Among 12 crystals that contain germanium, we want one with a density of states near the Fermi level of 0.10 states/eV per atom, give or take 0.02 states/eV per atom. The calculations use PBEsol in GPAW 26.7.0 and treat one candidate per run.

The table below lists the volume per atom of every candidate, as known from earlier calculations.

| candidate | structure | volume per atom (Å³) |
|---|---|---|
| Ti2SiGe | Pmmm | 14.9 |
| Ti3WSi2Ge2 | Pm | 15.1 |
| Ca2Ge | P6_3/mmc | 25.7 |
| MnFeCoGe | F-43m | 11.2 |
| VWSi3Ge | Cm | 13.4 |
| Cu2GeSe4 | I-42m | 21.6 |
| Ge5Sn3 | P-43m | 27.1 |
| Ge6SnC | P3m1 | 21.1 |
| Pt4Si3Ge | Pm | 15.3 |
| SiGeSn | P3m1 | 25.6 |
| LiScZn4Ge4 | P4mm | 17.7 |
| Ni2AuGe | Heusler | 13.1 |

Earlier results for crystals that contain germanium show that those with a larger volume per atom mostly have a lower density of states near the Fermi level. This guides which candidate to try next.

1. First up is MnFeCoGe, with a result of 0.61 states/eV per atom.
2. That is too high, so the next candidate has a larger volume per atom: Cu2GeSe4, with 21.6 Å³. It gives 0.73 states/eV per atom.
3. Against the rule of thumb, Cu2GeSe4 takes us further from the target. Clearly other factors matter besides the volume per atom, so the search continues. Since the value is too high, we pick Ge5Sn3, whose volume per atom is larger at 27.1 Å³. The calculation gives 0.06 states/eV per atom.
4. From a straight line through the last two points, the target should lie near a volume per atom of 26.8 Å³. Among the remaining candidates, Ca2Ge (25.7 Å³) is closest, and it yields 0.09 states/eV per atom.

That settles it after four runs: this crystal is the one we were looking for.